How the strain along [0001] under uniaxial stress is chosen to give MgZnO2 (P3m1) a wanted minimum direct gap

For MgZnO2 (P3m1), a minimum direct gap of 1.92 eV is wanted, with a tolerance of 0.01 eV. The strain along [0001] under uniaxial stress is changed from run to run, and the minimum direct gap is calculated each time with revPBE in ABINIT. The structures were not relaxed in these calculations. They had already been relaxed with PBEsol. For this question, the settings at which runs can be carried out are -3, -1.5, 0, +1.5 and +3 %, and no others.

At 0 %, the first run gives 1.88 eV. The result is too low, but with only one run it is not known which way the setting should be changed. A second run is therefore made at -1.5 %, and 1.90 eV is obtained. The next setting is found with a straight line through the last two runs, which meets the target at about -3.0 %. At -3 %, the nearest setting available, a value of 1.92 eV is obtained. The target is therefore met within the tolerance, and the search ends here after three runs.